A target basal-plane phonon-limited resistivity at 300 K among crystals of space group P4/nmm

One at a time, 12 crystals of space group P4/nmm are calculated with r2SCAN in the unnamed plane-wave code until one gives a basal-plane phonon-limited resistivity at 300 K of 9.96 μΩ cm within 1.00 μΩ cm.

Earlier calculations give the Drude plasma energy of each candidate, as listed below.

```
candidate,Drude plasma energy (eV)
InCu2,9.4
PdRu,7.3
ScHfSb,3.4
V2Pd,4.6
ZrTiGe,3.7
HfTiSi,3.9
NiRu,7.1
TaSiSb,2.5
TaNbN,5.5
NiPtGe,3.6
TaSiP,2.6
TaSiAs,2.7
```

Among crystals of space group P4/nmm, a higher Drude plasma energy has mostly gone with a lower basal-plane phonon-limited resistivity at 300 K in earlier results. The choice of candidates follows this trend. The calculation for HfTiSi comes first and returns 27.48 μΩ cm. Since the value is too high, NiRu is tried next, having a higher Drude plasma energy of 7.1 eV. It yields 9.93 μΩ cm. The result matches the target of 9.96 μΩ cm, so this crystal is the one sought.